Screening crystals of space group Im-3m for a chosen shear modulus

The task is to find which of 11 crystals of space group Im-3m has a shear modulus of 39 GPa, within 3 GPa. The shear modulus is calculated for one candidate at a time, with SevenNet-0 in SevenNet.

For each candidate, the mean nearest-neighbour distance is already known from previous calculations. The table collects these values.

<table>
<tr><th>candidate</th><th>mean nearest-neighbour distance (Å)</th></tr>
<tr><td>Ba4ZrSn3O12</td><td>2.2696</td></tr>
<tr><td>Na4Ta3NbO12</td><td>2.1566</td></tr>
<tr><td>AgMo7</td><td>2.7494</td></tr>
<tr><td>Li4TiNb3</td><td>2.6826</td></tr>
<tr><td>W3Sb7</td><td>2.8170</td></tr>
<tr><td>Cs4SnPb3F12</td><td>2.6322</td></tr>
<tr><td>Hf3NbAl12</td><td>2.8624</td></tr>
<tr><td>Ta3NbAl12</td><td>2.8248</td></tr>
<tr><td>Mn3FeIr12</td><td>2.6845</td></tr>
<tr><td>Nb4Co7Ge6</td><td>2.4815</td></tr>
<tr><td>Cs4Sn3PbF12</td><td>2.6012</td></tr>
</table>

Within crystals of space group Im-3m, the shear modulus is mostly lower where the mean nearest-neighbour distance is larger. This rule from earlier results directs the search.

The first run is for W3Sb7. It gives 31 GPa. The target is higher than this. A smaller mean nearest-neighbour distance is needed. AgMo7, with 2.7494 Å, yields 32 GPa. The last two results define a straight line. It reaches the target at a mean nearest-neighbour distance of about 2.2762 Å. Ba4ZrSn3O12 is nearest among those left, at 2.2696 Å, and it gives 84 GPa. A linear estimate gives about 2.6848 Å for the mean nearest-neighbour distance. Among the remaining crystals, Mn3FeIr12 at 2.6845 Å is nearest. It gives 71 GPa. This search found no crystal that meets the target of 39 GPa. After four runs, the expected mean nearest-neighbour distance lies between 2.6845 Å and 2.7494 Å. None of the candidates not yet tried has a value there. The closest result came from AgMo7, at 32 GPa.